I ask at which pressure the lattice parameter c of TiO2 (I4_1/amd) reaches 9.202 Å, within 0.020 Å, and answer this with PBEsol calculations in Quantum ESPRESSO 7.5. Calculations were feasible at 0, 3, 6, 9 and 12 GPa and at no other setting.

At 0 GPa, the first calculation yields 9.552 Å. At this point my result was too high. It is known that pressure usually shortens the lattice parameters, so the next setting I chose was 3 GPa, and it yielded 9.440 Å. A straight line through the last two runs reaches the target at about 9.4 GPa. The nearest available setting is 9 GPa, which gives 9.213 Å. The result agrees with 9.202 Å within the tolerance, which concluded the search. In total I made three runs.